# Finding the biaxial strain in the (0001) plane that gives a target mean nearest-neighbour distance for TiZnBi2 (P3m1)

Target: mean nearest-neighbour distance of TiZnBi2 (P3m1) equal to 2.780 Å within 0.001 Å, varying biaxial strain in the (0001) plane. Method PBE, code CP2K 2026.2. There are no runs outside -1.2, 0, +1.2 and +2.4 %, so intermediate settings cannot be checked.

At 0 % the result is 2.798 Å.

Above the target, and one run cannot tell which way to move. At -1.2 %: 2.804 Å.

Wrong direction. Going to the other side, at +1.2 %, gives 2.788 Å.

The last two runs, joined by a straight line, reach the target at roughly +2.4 %. At +2.4 %, the nearest possible setting, the result is 2.780 Å.

That is within the tolerance of the target, so the search stops here after four runs.

Each run mentioned above is listed below, in the order it was performed.

| strain (%) | mean nearest-neighbour distance (Å) |
|---|---|
| 0 | 2.798 |
| -1.2 | 2.804 |
| 1.2 | 2.788 |
| 2.4 | 2.780 |